**Finding the biaxial strain in the (0001) plane at which Si7Ge (R3) reaches a target volume per atom**

Calculations with PBEsol in GPAW 26.7.0 were used to determine the biaxial strain in the (0001) plane at which Si7Ge (R3) attains a volume per atom of 18.0 Å³, within 0.1 Å³. Only the settings -4.5, -3, -1.5 and 0 % are accessible in the present set of runs.

We started at 0 %, which gives 18.4 Å³.

At this stage the result was too high. It is known that stretching a crystal usually gives it more volume, so −3 % was chosen next, giving 17.6 Å³.

The linear estimate from the last two runs is about −1.5 %. Choosing the nearest setting, −1.5 %, gives 18.0 Å³.

Since this result is within the tolerance, no further runs were needed. In total, the search took three runs.

Below, each run discussed in this section is listed in the sequence in which it was made.

| strain (%) | volume per atom (Å³) |
|---|---|
| 0 | 18.4 |
| −3 | 17.6 |
| −1.5 | 18.0 |